## Locating a target mean nearest-neighbour distance for AlAgTe2 (I-42d) by scanning the biaxial strain in the (110) plane

The target is a mean nearest-neighbour distance of 2.665 Å (within 0.001 Å) for AlAgTe2 (I-42d). Calculations with r2SCAN+D3(BJ) in the unnamed code locate the required biaxial strain in the (110) plane. The accessible settings are limited to -1.6, -0.8, 0, +0.8 and +1.6 %.

The first run, at 0 %, gives 2.660 Å. Because stretching a crystal usually moves its atoms apart, a result that is too low points to +0.8 % as the next setting. This run gives 2.665 Å. This lies within the tolerance of the target, so the search ends after two runs.